Calculations with r2SCAN in VASP are made for one candidate after another, to find which of 9 platinum-doped crystals that contain gold has a change in volume per atom of -0.402 % within 0.030 %.

Earlier calculations give the distance to the site's neighbours of each candidate, listed below.

| candidate | crystal structure | defect | mean distance to neighbours (Å) |
|---|---|---|---|
| Ti3Au | Pm-3n | Pt-doped, cell of 32 atoms | 2.81 |
| Ta3Au | Pm-3n | Pt-doped, cell of 32 atoms | 2.89 |
| LaAl3Au | I4mm | Pt-doped, cell of 25 atoms | 2.48 |
| CuAu7 | Fm-3m | Pt-doped, cell of 32 atoms | 2.92 |
| AuPd | R-3m | Pt-doped, +0.8% biaxial strain in the (0001) plane, cell of 32 atoms | 2.84 |
| TiAu2 | I4/mmm | Pt-doped, cell of 27 atoms | 2.80 |
| Ag3Au | Cu3Au type | Pt-doped, cell of 32 atoms | 2.88 |
| CaAl8Au4Si | P4mm | Pt-doped, cell of 28 atoms | 2.49 |
| Cu3Au | Cu3Au type | Pt-doped, cell of 32 atoms | 2.62 |

Among platinum-doped crystals that contain gold, a larger distance to the site's neighbours has in earlier results mostly gone with a larger change in volume per atom. The search makes use of this.

Starting with Pt-doped TiAu2, the result is -0.617 %. This is too low, so a crystal with a larger distance to the site's neighbours is taken next: Pt-doped CuAu7, whose distance to the site's neighbours is 2.92 Å. It gives 0.376 %. The last two results, joined by a straight line, point to a distance to the site's neighbours near 2.83 Å. The closest remaining candidate, Pt-doped AuPd (2.84 Å), gives 0.025 %. Since the result is too high, Pt-doped Ti3Au is chosen next for its smaller distance to the site's neighbours of 2.81 Å. The result is -0.418 %. The crystal therefore meets the requirement, and the search stops after four runs.